## Choice of the pressure for a wanted Drude plasma energy in Ag (fcc)

The pressure is sought at which the Drude plasma energy of Ag (fcc) reaches 9.26 eV, within 0.01 eV. This is answered by calculations with PBE+D3(BJ) in VASP 6.6.1. Available settings: 0, 1.5, 3, 4.5 and 6 GPa. No other settings can be run.

The starting point is 0 GPa. There, 9.20 eV is found. Too low a value was returned by the first run. That run had been made at an extreme setting. For this reason the remaining candidates all lie on one side, and 3 GPa is taken next. The result is 9.31 eV.

A straight line through the last two runs reaches the target at about 1.6 GPa. The nearest available setting is 1.5 GPa. It gives 9.26 eV. With this, the tolerance is met after three runs. No further runs are made.